Crystals that contain bromine screened by band gap

Which of 10 crystals that contain bromine had a band gap of 1.22 eV, to within 0.10 eV, was determined by calculating one candidate at a time with revTPSS in VASP.

The mean nearest-neighbour distance of each candidate was known from earlier calculations and is listed in the table below.

\begin{tabular}{lrr}
\hline
candidate & structure & mean nearest-neighbour distance (Å) \\
\hline
NaBr & rock salt & 2.9959 \\
CsPbBr3 & cubic perovskite & 3.2241 \\
Cs2Tl2Br3Cl3 & Fmm2 & 2.9678 \\
CsCaBr3 & cubic perovskite & 3.1037 \\
CsAuBr3 & I4/mmm & 2.7665 \\
Tl3SbBr6 & Fm-3m & 3.0870 \\
CaBr2 & fluorite & 3.0954 \\
Cs2AgBiBr6 & Fm-3m & 3.0582 \\
Cs2Rb2Br2O & I4/mmm & 2.9847 \\
CaCdAsBr & Pmm2 & 2.7045 \\
\hline
\end{tabular}

Earlier results for crystals that contain bromine had shown that those with a larger mean nearest-neighbour distance mostly had a larger band gap. This guided the choice of candidates. First, NaBr was calculated, giving 4.47 eV. The value lay above the target. CaCdAsBr, with a smaller mean nearest-neighbour distance of 2.7045 Å, was calculated next and gave 1.22 eV. This crystal was the one sought, and no further candidates were examined.